Which of 10 crystals of three elements has a formation energy of -0.1904 eV/atom, within 0.0300 eV/atom? We compute the formation energy one candidate at a time with TM in VASP.

Earlier calculations give the mean nearest-neighbour distance of each candidate:

```
candidate	structure	mean nearest-neighbour distance (Å)
NbCu2Pt	P4/mmm	2.667
Ti7TaC4	R3m	2.104
SrBi2S6	P-31m	2.659
MgAuP	P4/nmm	2.616
InAgS2	I-42d	2.492
Fe2CoSn	F-43m	2.558
Ge3PbTe4	Pm-3m	3.035
ZrHfO4	I4_1/a	2.061
MnAlCo2	Heusler	2.439
TaCu3Se4	P-43m	2.395
```

Earlier results for crystals of three elements show that those with a larger mean nearest-neighbour distance mostly have a higher formation energy, which guides the choice.

We start with ZrHfO4, which gives -3.5791 eV/atom. Too low. Next is Ge3PbTe4, with the larger mean nearest-neighbour distance of 3.035 Å, giving -0.0773 eV/atom. Too high. Next is NbCu2Pt, with the smaller mean nearest-neighbour distance of 2.667 Å, giving 0.0182 eV/atom. NbCu2Pt took the value further from the target despite its mean nearest-neighbour distance, so the rule of thumb has limits here. We continue. Since the value is too high, we pick MgAuP with its smaller mean nearest-neighbour distance (2.616 Å) and obtain -0.2195 eV/atom. That is within tolerance. This crystal is the one looked for, and the search ends.